The target is an effective electron mass of 1.47 mₑ for HfO2 (P2_1/c), with a tolerance of 0.01 mₑ, and the setting to be varied is the biaxial strain in the (001) plane. The calculations are done with r2SCAN in GPAW. Only the settings -1.2, 0, +1.2 and +2.4 % are available for the runs.

The search begins at 0 %, where the result is 1.38 mₑ.

This is too low, and a single run does not show which way the setting should move, so a second run is made at −1.2 %. It gives 1.36 mₑ.

Since the last step led away from the target, the setting is moved to the opposite side, to +1.2 %, and gives 1.42 mₑ.

Drawing a straight line through the last two runs places the target near +3.2 %. The closest setting that can be used is +2.4 %, and there the result is 1.46 mₑ.

The value now agrees with the target of 1.47 mₑ within the tolerance, and the search is complete after four runs.